At which pressure does the volume per atom of TaSi5Ge6 (P-4m2) reach 21.996 Å³, within 0.080 Å³? Calculations with PET-OMat-S in UPET are used to find it. The choice of setting is restricted to 0, 2, 4 and 6 GPa.

At 0 GPa, the result is 22.580 Å³. The search moves to 4 GPa, because the value is too high and pressure lowers the volume per atom. At 4 GPa the result is 21.462 Å³. A linear estimate from the last two runs puts the target near 2.1 GPa. The next run is at 2 GPa, the closest setting available, and gives 21.986 Å³. This meets the target: 2 GPa gives 21.986 Å³.